**A search for a wanted minimum direct gap among crystals of space group R3c**

The task is to find, among 10 crystals of space group R3c, a crystal with a minimum direct gap of 2.2 eV. The tolerance is 0.2 eV. The calculations use PBE in CP2K, one candidate at a time. For each candidate, earlier calculations provide the mean nearest-neighbour distance. The table collects these values.

| candidate | mean nearest-neighbour distance (Å) |
|---|---|
| ScInO3 | 2.09 |
| MgTiO3 | 1.90 |
| AlBiSe3 | 2.63 |
| AlInS3 | 2.44 |
| LuAlO3 | 1.96 |
| ScAlO3 | 1.93 |
| TiVO3 | 1.97 |
| ZnGeO3 | 1.92 |
| MgSiO3 | 1.83 |
| AlGaO3 | 1.90 |

We use a rule from earlier results for crystals of space group R3c. In these crystals, the minimum direct gap mostly falls as the mean nearest-neighbour distance rises. So a larger mean nearest-neighbour distance points to a smaller minimum direct gap.

MgSiO3 is the first candidate. It gives a minimum direct gap of 5.0 eV. The value lies above the target. So the next candidate should have a larger mean nearest-neighbour distance. We take ScInO3, whose mean nearest-neighbour distance is 2.09 Å. The result is 2.6 eV. Since the result is too high, the next candidate has a larger mean nearest-neighbour distance. It is AlInS3, whose mean nearest-neighbour distance is 2.44 Å. The calculation gives 1.4 eV. The guiding rule and the results so far point to a mean nearest-neighbour distance between 2.09 Å and 2.44 Å. Among the untried candidates, none falls in this interval. The search therefore ends here. Of all the results, ScInO3's value of 2.6 eV came closest.